**Control of the shear modulus of GaAs (zinc blende) through the share of As replaced by P**

The aim was a shear modulus of 50.4 GPa for GaAs (zinc blende), within 0.5 GPa, by varying the share of As replaced by P. Calculations used PBEsol in VASP 6.6.1. Only 0, 25, 50, 75 and 100 % are available as settings for the runs.

At 50 %, the result is 48.1 GPa. The value falls short of the target. A second run at 25 % gives 45.5 GPa. A straight line through the last two runs points to about 72 %. The run at 75 %, the nearest setting, gives 50.6 GPa. The result is close enough to 50.4 GPa, so no further runs were needed.